Calculations with PBEsol in VASP are used to find at which biaxial strain in its plane the film height of BiSbTe3 (single layer) equals 7.51 Å, within 0.01 Å. Calculations are available only at -1, -0.5, 0, +0.5 and +1 %.

At 0 %, the first calculation gives 7.43 Å. As the value falls short of the target and the direction is not yet known, the next run is at -0.5 %. It gives 7.47 Å. A linear estimate from the two latest runs gives about -1.00 %. Running at -1 %, the closest available setting, yields 7.51 Å. This meets the target of 7.51 Å within the tolerance, which ends the search.

The following table gives every run mentioned above, listed in the order they were made.

| strain (%) | height (Å) |
|---|---|
| 0 | 7.43 |
| -0.5 | 7.47 |
| -1 | 7.51 |